K2CdHgCl6 (P4/mmm): finding the pressure that gives a chosen mean nearest-neighbour distance

Which pressure brings the mean nearest-neighbour distance of K2CdHgCl6 (P4/mmm) to 2.786 Å, within 0.004 Å? Calculations with PBEsol, carried out in GPAW, settle this. The settings open to calculation are 0, 1.5, 3 and 4.5 GPa.

A first calculation at 1.5 GPa gives 2.752 Å. The value so far is too low. It is known that pressure usually brings the atoms closer together. The next setting is therefore 0 GPa, on the side this points to. It gives 2.785 Å. The tolerance is satisfied. The search therefore ends.